Using PBE in GPAW, we search for the biaxial strain in the (0001) plane at which the maximum zone-centre phonon frequency without LO shift of WSi2 (P6_222) equals 439.2 cm⁻¹ within 5.0 cm⁻¹. Only the settings -4.5, -3, -1.5 and 0 % are available for runs.

The first run, at 0 %, gives 406.8 cm⁻¹. Result of the first run: too low, at the end of the range of settings. The search therefore continues on the one remaining side, with -3 %, which gives 450.2 cm⁻¹.

Between -3 % and 0 % lies the target, so we run at -1.5 %. It gives 426.3 cm⁻¹. Outcome: no suitable setting. The results for the neighbours -3 % and -1.5 % enclose 439.2 cm⁻¹, both outside the tolerance. -3 % is closest, giving 450.2 cm⁻¹. The line through both results meets the target at roughly -2.3 %.

The runs described above are collected below in the order they were carried out.

```
strain (%)  max. phonon at Γ, no LO shift (cm⁻¹)
0                                          406.8
-3                                         450.2
-1.5                                       426.3
```